Using PBE0@PBE in GPAW, we look for the biaxial strain in the (100) plane at which W3MoSe4S4 (Cm) reaches a band gap of 1.924 eV, allowing a deviation of 0.005 eV. The geometries entering these calculations come from an earlier relaxation with PBE+D3(BJ). It is worth keeping in mind that the runs are limited to a fixed set of settings, namely -1.6, -0.8, 0, +0.8 and +1.6 %.

A first calculation at 0 % yields 1.943 eV. Too high, then. To learn which way to go, a second run is made at +0.8 %, and it gives 1.924 eV. This result is close enough to the target of 1.924 eV, and the search stops after two runs.